## Finding the biaxial strain in the (11-20) plane at which InFeO3 (R3c) reaches a target volume per atom

Target: a volume per atom of 11.72 Å³ for InFeO3 (R3c), with a tolerance of 0.02 Å³. We vary the biaxial strain in the (11-20) plane and calculate each case with r2SCAN in VASP. Only -1, 0, +1 and +2 % are possible settings for a run here.

We start at 0 % and get 11.47 Å³.

So far the result is too low. The physics helps here: stretching a crystal usually gives it more volume. Following that, we run +2 % and obtain 11.73 Å³.

The result matches 11.72 Å³ within the tolerance, which ends the search after two runs.